For TaNb3As2N2 (Cm), I searched for the pressure that brings the density to 9.52 g/cm³ ± 0.01 g/cm³. All runs used r2SCAN in VASP. My runs are restricted to a fixed set of settings, namely 0, 1.5, 3 and 4.5 GPa.

The first run, at 0 GPa, gave 9.40 g/cm³.

The last value was too low. Because pressure raises the density, I chose 3 GPa for the next run, and it gave 9.52 g/cm³. The result lies within the tolerance of the target, so no further runs are needed.